We want to find the share of P replaced by As at which AlIn3SbP3 (Amm2) has a density of 4.79 g/cm³, to within 0.03 g/cm³, using PET-MAD-S 1.6 in UPET. The calculations can only be carried out at 0, 33.3, 66.7, 83.3 and 100 %, so the answer has to come from among these settings.

The search begins at 66.7 %, where the value is 5.02 g/cm³. The value is too high, and one run cannot show which direction helps, so we add a run at 83.3 %, giving 5.12 g/cm³. Drawing a straight line through the last two results puts the target near 29 %, so we run at 33.3 %, the closest setting available, and get 4.81 g/cm³. The result is within the tolerance, which completes the search after three runs.

For reference, all of these runs are collected here in the order in which they were made.

| share replaced (%) | density (g/cm³) |
|---|---|
| 66.7 | 5.02 |
| 83.3 | 5.12 |
| 33.3 | 4.81 |